## The volume per atom of Hf3C2 (P6_3/mmc) as a function of pressure, with a search for a target value

The question is which pressure brings the volume per atom of Hf3C2 (P6_3/mmc) to 14.97 Å³ within 0.03 Å³. I calculate this with SevenNet-0 in SevenNet. Only the settings 0, 1.5, 3 and 6 GPa can be calculated here.

I start at 0 GPa, which gives 15.67 Å³. The value so far is too high. Since pressure lowers the volume per atom, I moved to 1.5 GPa, which gave 15.43 Å³. Drawing a straight line through the last two results, I expect the target at about 4.4 GPa. At 3 GPa, the nearest setting, I get 15.26 Å³. From a straight line through the last two points, the target should lie at about 5.6 GPa. The closest setting I can use is 6 GPa, and it gives 14.97 Å³. It meets the target of 14.97 Å³ within the tolerance, so I made no further runs.